### Locating the biaxial strain in the (001) plane at which Sr2ZnN2 (I4/mmm) reaches a target density

This section determines the biaxial strain in the (001) plane that gives Sr2ZnN2 (I4/mmm) a density of 4.68 g/cm³, within 0.01 g/cm³, from PBEsol calculations in VASP 6.6.1. The available settings are limited to 0, +0.75, +1.5 and +2.25 %.

The search begins at 0 %, which gives 4.79 g/cm³. The current value is too high. Since stretching a crystal usually lowers its density, the next run uses +1.5 % and gives 4.68 g/cm³. The result meets the target of 4.68 g/cm³ within the tolerance, so the search stops after two runs.